Here the search runs over 11 crystals that contain hafnium, seeking a Debye temperature of 345.94 K within 20.00 K. We compute one candidate at a time, with PBEsol in VASP 6.6.1.

As a guide, the following table lists the mean atomic mass of each candidate, which is known beforehand.

| candidate | mean atomic mass (u) |
|---|---|
| HfRu2Sn (Heusler) | 124.8 |
| Hf2TiB6 (R-3m) | 52.2 |
| HfTiW2O8 (Cmmm) | 60.2 |
| ZrHfSeO3 (Pmm2) | 66.1 |
| Ba2HfSe2S2 (I4/mmm) | 96.5 |
| HfCu (CsCl type) | 121.0 |
| HfTi2B6 (R-3m) | 37.7 |
| HfC (rock salt) | 95.3 |
| HfBe (CsCl type) | 93.8 |
| HfN (wurtzite) | 96.2 |
| HfGeSn2O8 (Pmmm) | 51.4 |

Among crystals that contain hafnium, a higher mean atomic mass has mostly gone together with a lower Debye temperature in earlier results, and we use this to choose.

The search begins with Ba2HfSe2S2, which gives 251.91 K. Since this falls short, we choose a candidate with a lower mean atomic mass, namely HfBe (93.8 u). Its result is 355.89 K. The calculation for HfBe gives 355.89 K, which is within the tolerance. The search took two runs.